This search looks for the pressure that brings the lattice parameter a of ScNbO4 (P-4m2) to 3.508 Å within 0.001 Å. All runs use SevenNet-0 in SevenNet 0.13.0. Runs are possible at 0, 2, 4 and 6 GPa only, so the answer has to be one of these settings.

With the setting at 0 GPa, the first result is 3.529 Å. The value so far is too high. Since pressure usually shortens the lattice parameters, the next setting is 2 GPa, which gives 3.519 Å. From a linear estimate through the last two runs, the target lies near 4.2 GPa, so the next run is at 4 GPa, the closest setting available. It gives 3.508 Å. This is within the tolerance, and the search ends after three runs.